Using Quantum ESPRESSO and rev-vdW-DF2, the density of 9 crystals that contain scandium is calculated candidate by candidate until one reaches 5.04 g/cm³ within 0.10 g/cm³.

The table gives the known mean atomic mass of the candidates.

```
candidate          mean atomic mass (u)
ScAlCl6 (R3)                       35.6
ScBN2 (P-3m1)                      20.9
Sc2GeTe4 (R3m)                     96.1
ScB7N8 (Amm2)                      14.5
ScBN2 (R3m)                        20.9
ScAuAsCl (P3m1)                    88.1
Sc3GeSbSe7 (P3m1)                  73.5
ScSbSe3 (R3m)                      80.7
ScInPI (P4mm)                      79.4
```

Here we rely on earlier results for crystals that contain scandium, in which a higher mean atomic mass mostly goes together with a higher density.

A first calculation on ScBN2 (P-3m1) returns 3.51 g/cm³. As the value falls short of the target, the next candidate should have a higher mean atomic mass. This is Sc3GeSbSe7, at 73.5 u, which gives 4.98 g/cm³. With this crystal the search ends after two runs.